# Sheets that contain indium screened for band gap

Among 8 sheets that contain indium, I searched for one with a band gap of 0.4 eV, within 0.1 eV. The calculations used vdW-DF-cx in SIESTA 5.4.2, one candidate per run.

The mean nearest-neighbour distance of every candidate is already known from earlier calculations. I have listed them below.

```
candidate          form  mean nearest-neighbour distance (Å)
InF        single layer                                 2.37
Zn2In2S5   single layer                                 2.42
In2BiSb    single layer                                 2.99
InSe           3 layers                                 2.68
In2Te3     single layer                                 2.95
InTe           3 layers                                 2.83
In4TeSeS2      2 layers                                 2.61
GaInSe2        3 layers                                 2.59
```

I went by a trend seen in earlier results for sheets that contain indium. Those with a larger mean nearest-neighbour distance mostly have a smaller band gap. In4TeSeS2 came first. Its band gap is 1.1 eV. That is too high. So the next candidate has a larger mean nearest-neighbour distance: InTe, at 2.83 Å. It gives 0.7 eV. The result is above the target. I moved to a crystal with a larger mean nearest-neighbour distance, In2Te3 with 2.95 Å. It comes out at 0.0 eV. The short answer is that the search found nothing. In total it took three runs. Based on what we computed and on the search rule, the mean nearest-neighbour distance we need lies between 2.83 Å and 2.95 Å. I went through the candidates we had not tried yet. None of them has a mean nearest-neighbour distance in that range. The best we got was 0.7 eV, for InTe.